Search among films that contain lithium for a target electron affinity

Target: an electron affinity of 2.6 eV, within 0.1 eV. Candidates: 14 films that contain lithium. Each is calculated with PBE in CP2K, one at a time. All structures had first been relaxed using PBEsol.

Earlier calculations give the band gap for each candidate. These values are listed below.

```
candidate	crystal structure	film	band gap (eV)
Li2BrCl(11-20)	P3m1	8.0 Å	5.3
Li4BrCl3(010)	C2/m	5.5 Å	4.3
NaLiCl2(110)	P4/mmm	13.4 Å	5.4
Li3P(10-10)	P6_3/mmc	10.9 Å	0.4
CaLi2GeO4(100)	I-42m	10.3 Å	3.6
LiGeBO4(100)	I-4	4.5 Å	2.2
LiAlS2(11-20)	P3m1	11.3 Å	2.4
LiCrPBr(11-20)	P3m1	7.0 Å	0.3
Li2HfO3(010)	C2/c	8.9 Å	3.3
LiF(110)	rock salt	21.3 Å	6.3
CaLi4MgSi2(11-20)	R3m	6.7 Å	0.2
LiVF4(110)	I4_1/a	6.9 Å	1.0
LiAlO2(001)	P4_12_12	7.8 Å	3.8
BaLiBi(11-20)	P-6m2	9.7 Å	0.2
```

Earlier results for films that contain lithium show that those with a larger band gap mostly have a smaller electron affinity. This guides the choice.

1. First candidate: Li3P(10-10). Result: 3.6 eV.
2. To bring the value down, a crystal with a larger band gap is chosen. This is LiAlS2(11-20) (2.4 eV), which gives 3.8 eV.
3. Contrary to the rule of thumb, the result for LiAlS2(11-20) moved away from the target. The band gap is not the only factor here. We go on. To bring the value down, a crystal with a larger band gap is chosen. This is Li4BrCl3(010) (4.3 eV), which gives 1.9 eV.
4. A straight line through the last two results puts the target at a band gap of about 3.6 eV. Of those left, CaLi2GeO4(100) is nearest, with 3.6 eV. It gives 3.4 eV.
5. From a straight line through the last two points, the target lies near a band gap of 4.0 eV. We take LiAlO2(001), at 3.8 eV, and get 2.6 eV.

This is the crystal sought. The search ends after five runs.